The strain along [010] under uniaxial stress at which TiSi (Pnma) reaches a target volume per atom

We look for the strain along [010] under uniaxial stress at which the volume per atom of TiSi (Pnma) reaches 14.767 Å³ within 0.010 Å³, and answer this with PBE calculations in VASP. The available settings are -3.6, -2.4, -1.2 and 0 %, and no others.

At -3.6 %, the first run yields 14.710 Å³. The value so far is too low. Since stretching a crystal usually gives it more volume, the next run moves to -1.2 %, which gives 14.838 Å³.

From a linear estimate through the last two runs, the target lies at about -2.5 %. The closest setting we can use is -2.4 %, which gives 14.771 Å³. The value falls within the tolerance, and the search concludes here.